For Cs2TeI6 (Fm-3m), find the pressure that gives a band gap of 1.704 eV, within 0.020 eV. Method HSEsol, program VASP. Relaxation of the structures was done earlier, with r2SCAN. Only 0, 0.5, 1, 1.5 and 2 GPa are available as settings.

First run at 0 GPa: 1.964 eV. Since the first run already sat at an end of the range and came out too high, the search can only move the other way. 1 GPa gives 1.769 eV. A straight line through the last two runs reaches the target near 1.33 GPa. The nearest available setting is 1.5 GPa, which gives 1.699 eV. This lies within tolerance. No further runs are needed.